For Sc3GeC2 (P6_3/mmc), the biaxial strain in the (11-20) plane is sought at which the volume per atom equals 15.00 Å³ to within 0.02 Å³. The runs are done with PBEsol in the unnamed plane-wave code. The available settings are limited to -2.25, -1.5, -0.75 and 0 %.

Starting at 0 % gives a value of 15.10 Å³.

So far the value was too high. The next setting, -0.75 %, lies on the side indicated by the fact that stretching a crystal usually gives it more volume. Its result was 15.00 Å³. This is within the tolerance. The search ends after two runs.